Finding a wanted bulk modulus among crystals of two elements

One candidate at a time, PET-OMat-S runs in UPET look for a crystal among 14 crystals of two elements with a bulk modulus of 41 GPa, within 9 GPa.

The volume per atom of every candidate is known from earlier calculations and listed below.

| candidate | volume per atom (Å³) |
|---|---|
| Ru3W (Pmmm) | 14.4 |
| InAs (Pmmn) | 23.4 |
| YS (rock salt) | 21.1 |
| Co3Pt (Cu3Au type) | 12.2 |
| WSi (WC type) | 14.9 |
| ScTe (NiAs type) | 26.0 |
| LuCo5 (P6/mmm) | 13.4 |
| SiBi7 (Pm-3m) | 33.3 |
| MnCo3 (Pmmm) | 10.8 |
| BaO (rock salt) | 22.1 |
| LaH2 (fluorite) | 15.1 |
| Si11Sn (P-4m2) | 21.5 |
| La2O3 (P-4m2) | 18.9 |
| Re3W (P4/mmm) | 15.4 |

Since a larger volume per atom has mostly meant a lower bulk modulus for crystals of two elements in earlier results, the next candidate is picked by its volume per atom.

The first candidate, Co3Pt, gives 118 GPa. To come down, the next choice is La2O3, whose volume per atom of 18.9 Å³ is larger. It gives 91 GPa. The linear estimate from the last two results is a volume per atom of about 31.3 Å³. The closest remaining candidate is SiBi7, at 33.3 Å³: 44 GPa. The result meets the target of 41 GPa, which ends the search with this crystal.